Among 11 crystals that contain chromium, is there one whose transverse speed of sound comes to 1.311 km/s, within 0.060 km/s? The transverse speed of sound of each candidate is worked out in turn, using PET-OMat-S in UPET.

For each candidate, the volume per atom has already been calculated. Those values are as follows.

```
candidate,structure,volume per atom (Å³)
TiTaCrN3,P-3m1,9.71
TaCrN2,Imm2,9.58
Ta4Cr3WN8,P-6m2,9.99
CrCdTeSe,R3m,29.71
Nb3CrC2,Cm,13.26
TiNbCrN3,P-3m1,9.79
TaCrN2,R-3m,9.66
Ti4CrFe2Ni,R3m,13.20
TiCrCN,Cm,9.41
CrSi2,P6_422,11.87
KCrSeS,R3m,22.26
```

Looking at earlier results for crystals that contain chromium, a larger volume per atom generally comes with a lower transverse speed of sound. This trend, limited to crystals that contain chromium, shapes the search. Beginning with TiNbCrN3, we obtain a transverse speed of sound of 4.272 km/s. Too high, so we turn to a larger volume per atom, choosing CrCdTeSe (29.71 Å³), which gives 1.310 km/s. With that result, the search has found its crystal, after two runs.